# Finding the biaxial strain in the (0001) plane at which Si3N4 (P31c) reaches a target volume per atom

At which biaxial strain in the (0001) plane does the volume per atom of Si3N4 (P31c) come to 10.52 Å³, within 0.02 Å³? This is determined with MACE-MPA-0 in MACE. The accessible settings are limited to -2.4, -1.6, -0.8 and 0 %.

At 0 %, the first run yields 10.64 Å³.

As stretching a crystal usually gives it more volume and the result so far is too high, the search moves to -0.8 %, giving 10.53 Å³.

This lies within tolerance, so the search stops after two runs.